### Choosing the pressure for GeO2 (P6_222) to reach a set density

This search looks for the pressure that brings the density of GeO2 (P6_222) to 3.55 g/cm³, with a tolerance of 0.02 g/cm³, using PBE calculations run in CP2K 2026.2. We were able to run the calculations at 0, 3, 6 and 9 GPa, and at no other settings.

Starting at 0 GPa, we obtain 3.43 g/cm³. With the value too low, the choice of the next setting follows from the fact that pressure raises the density. Accordingly, 6 GPa is tried next, and it yields 3.69 g/cm³. A straight line through the last two runs reaches the target at about 2.8 GPa. The nearest available setting is 3 GPa, which gives 3.56 g/cm³. Since this matches the target of 3.55 g/cm³ within the tolerance, no further runs are needed.